The task is to find which of 10 crystals of four elements has a transverse speed of sound of 3.300 km/s, within 0.090 km/s. The transverse speed of sound is computed with PBE in the unnamed plane-wave code, one candidate at a time.

Each candidate's mean atomic mass is known beforehand and appears in the table below.

```
candidate,structure,mean atomic mass (u)
K2IrMoO6,P4/mmm,46.24
NiPd2IrGe2,P2_1/m,101.50
LuSc3Au4Sn4,P-43m,131.05
Mg3ZnSn2O8,R-3m,35.98
LaScSi2O7,C2,32.00
Li2Zn2AsP,P-4m2,41.76
Mg2SiGeO6,R3,24.53
Ga2InAs2P,P3m1,72.51
RbTlSnF6,P3m1,58.06
BaNaCuO2,C2/c,51.17
```

For crystals of four elements, previous results indicate that the transverse speed of sound mostly falls as the mean atomic mass rises: a higher mean atomic mass tends to mean a lower transverse speed of sound. The choice of candidate follows this trend. First up is RbTlSnF6, with a calculated transverse speed of sound of 1.075 km/s. To bring the value up toward the target, we try a lower mean atomic mass. Mg2SiGeO6, at 24.53 u, gives 4.921 km/s. According to a straight line through the two most recent results, the target corresponds to a mean atomic mass of about 38.66 u. The candidate closest to this value is Mg3ZnSn2O8, with 35.98 u, and it produces 3.474 km/s. The last two results, joined by a straight line, indicate a mean atomic mass of about 37.36 u. The next candidate is therefore Li2Zn2AsP, whose mean atomic mass of 41.76 u is closest, and the calculation gives 3.308 km/s. This crystal falls within the tolerance of the target, so the search ends with it.